# Finding the share of K replaced by Na that gives KH (rock salt) a set longitudinal speed of sound

We want the share of K replaced by Na at which the longitudinal speed of sound of KH (rock salt) reaches 4.4 km/s, within 0.1 km/s. PBEsol calculations in VASP answer this. Our data set gives results at 0, 25, 50, 75 and 100 % only.

The first run, at 50 %, gives 5.0 km/s. The result lies too high. A single run cannot show the trend. We test 100 % and get 6.0 km/s. Fit a straight line to the last two points. It predicts the target at about 20 %. At 25 %, the nearest setting, we obtain 4.7 km/s. A straight line through the last two runs reaches the target at about 8 %. The nearest available setting is 0 %. It gives 4.4 km/s. This meets the target of 4.4 km/s. The search ends.